Goal: find the pressure that gives TaO2F (P4_2/mmc) a band gap of 2.119 eV, to within 0.004 eV. Method: revPBE in GPAW. Geometry: relaxed with PBE before the calculations shown here. Only 0, 1.5, 3, 4.5 and 6 GPa can be used as settings.

The first run is at 0 GPa. It gives 2.105 eV.
As the first run was made at an end of the range and fell short, there is just one direction left to explore. Trying 3 GPa gives 2.149 eV.
The last two runs define a straight line. It meets the target at roughly 1.0 GPa. At 1.5 GPa, the nearest setting, we get 2.127 eV.
Result: no setting works. 0 GPa and 1.5 GPa sit next to each other and bracket 2.119 eV. Neither is close enough. The nearest is 1.5 GPa at 2.127 eV. Interpolating linearly between them gives about 1.0 GPa.